## Screening crystals of space group C2/m for a target Fermi velocity

Which of 8 crystals of space group C2/m reaches a Fermi velocity of 4.122 ×10⁵ m/s, within 0.040 ×10⁵ m/s? To answer this, I computed the Fermi velocity of one candidate at a time with LDA in VASP.

Earlier calculations provide the mean nearest-neighbour distance for each of the candidates. These values are collected in the table below.

```
candidate,mean nearest-neighbour distance (Å)
FeCoNi2,2.417
NiCu,2.417
CdNiPt2,2.656
MnFe3,2.392
NiRu,2.501
ZnNiPt2,2.606
CoNi2Ru,2.460
InNiPt2,2.666
```

The choice of candidates was guided by earlier results for crystals of space group C2/m, in which a larger mean nearest-neighbour distance was mostly accompanied by a higher Fermi velocity.

1. I started the search with ZnNiPt2, whose Fermi velocity came out as 3.502 ×10⁵ m/s.
2. With the result too low, I selected InNiPt2, which has a larger mean nearest-neighbour distance of 2.666 Å. It yielded 4.128 ×10⁵ m/s.

The crystal thus meets the criterion, and the search was complete after two runs.